Which of 14 crystals that contain germanium has a maximum zone-centre phonon frequency without LO shift of 641.0 cm⁻¹, within 30.0 cm⁻¹? The maximum zone-centre phonon frequency without LO shift is calculated with PBEsol in the unnamed code, one candidate at a time.

For each candidate the volume per atom is already known from earlier calculations:

| candidate | volume per atom (Å³) |
|---|---|
| HfSi3Ge2N8 (Cc) | 12.1 |
| GeSb2Se4 (I-4m2) | 25.4 |
| ZrSi3Ge2N8 (Cc) | 12.2 |
| Pt6SiGe2 (P-62m) | 14.9 |
| Si2GeSn3N8 (Cm) | 11.0 |
| NiPdGe2 (P2_1/m) | 14.5 |
| MgCdGe (half-Heusler) | 21.7 |
| GeSb2S4 (I-4m2) | 22.4 |
| SiGe2C3 (P3m1) | 11.4 |
| Ti6SiGe2 (P-62m) | 15.7 |
| BaGe5 (P6/mmm) | 22.0 |
| Li2GeF6 (P321) | 10.5 |
| Ni6SiGe2 (P-62m) | 11.3 |
| Sc2GeTe4 (I-4m2) | 27.9 |

Among crystals that contain germanium, a larger volume per atom mostly goes with a lower maximum zone-centre phonon frequency without LO shift, according to earlier results. We use this to choose the next candidate.

1. We begin with BaGe5. Its maximum zone-centre phonon frequency without LO shift comes out as 211.0 cm⁻¹.
2. Too low. A smaller volume per atom should help, so the next candidate is NiPdGe2, with a volume per atom of 14.5 Å³. It gives 265.8 cm⁻¹.
3. The value falls short of the target, which points to a crystal with a smaller volume per atom. Li2GeF6 has 10.5 Å³, and its calculation gives 623.1 cm⁻¹.

Since this result lies within the tolerance, this crystal is the one sought.